Matching a target substitution energy within phosphorus-doped crystals

Question: which of 14 phosphorus-doped crystals has a substitution energy of 6.6 eV, within 0.3 eV? The substitution energy is calculated with HSE06 in the unnamed code, one candidate at a time.

The change in volume per atom of every candidate is known from earlier calculations and listed below.

| candidate | crystal structure | defect | change in volume (%) |
|---|---|---|---|
| Ca2SnO4 | Pbam | P-doped, cell of 28 atoms | 5.58 |
| YGaO3 | Pnma | P-doped, cell of 40 atoms | 4.19 |
| Nb3Se4 | P6_3/m | P-doped, cell of 42 atoms | -1.11 |
| AgSbS | Pnma | P-doped, cell of 24 atoms | -0.46 |
| MgWO4 | P2/c | P-doped, cell of 24 atoms | 12.87 |
| TiO2 | I4_1/amd | P-doped, cell of 30 atoms | 5.26 |
| BiVO4 | I4_1/amd | P-doped, cell of 36 atoms | 8.91 |
| BaCu6As2 | P4/mmm | P-doped, cell of 36 atoms | -0.61 |
| Cu2GeSe3 | Imm2 | P-doped, cell of 30 atoms | -1.08 |
| Sr3V2O8 | R-3m | P-doped, cell of 52 atoms | 4.19 |
| LiTaO3 | R3c | P-doped, cell of 40 atoms | 4.26 |
| AlAgO2 | Pna2_1 | P-doped, cell of 32 atoms | 3.86 |
| ZnGeO3 | Pnma | P-doped, cell of 40 atoms | 4.54 |
| ZrB2 | P6/mmm | P-doped, cell of 24 atoms | 2.62 |

For phosphorus-doped crystals, earlier results suggest that the substitution energy is mostly higher where the change in volume per atom is larger, so the choice follows the change in volume per atom.

First up is P-doped AlAgO2, at 5.0 eV. The result is too low. Next comes P-doped Ca2SnO4, whose change in volume per atom is larger (5.58 %). It gives 6.1 eV. To go up, the next choice is P-doped BiVO4, whose change in volume per atom of 8.91 % is larger. It gives 5.5 eV. Moving away from the target, P-doped BiVO4 shows that change in volume per atom is not the only factor. The search goes on. Since the result falls short of the target, the next candidate is chosen with a larger change in volume per atom. This is P-doped MgWO4, with a change in volume per atom of 12.87 %, and its calculation yields 6.7 eV. That matches the target of 6.6 eV, so this is the crystal sought, found after four runs.